## Adjusting biaxial strain in the (0001) plane to reach a target strain normal to the plane for ZnCd5Se3S3 (P3m1)

The question is which biaxial strain in the (0001) plane brings the strain normal to the plane of ZnCd5Se3S3 (P3m1) to −0.860 %, within 0.090 %. It is answered by r2SCAN calculations carried out with VASP. Runs are available at -1, -0.5, +0.5 and +1 % and at no intermediate or further settings.

A first run at −0.5 % results in 0.429 %.

Because a crystal that is stretched in a plane usually gets thinner across it, a value that is too high indicates which side to search. The next setting was +1 %, and the result was −0.867 %.

The result is within the tolerance, which ends the search. In total, two runs were needed.

An interpolation between the runs gives about +0.992 % for exactly −0.860 %.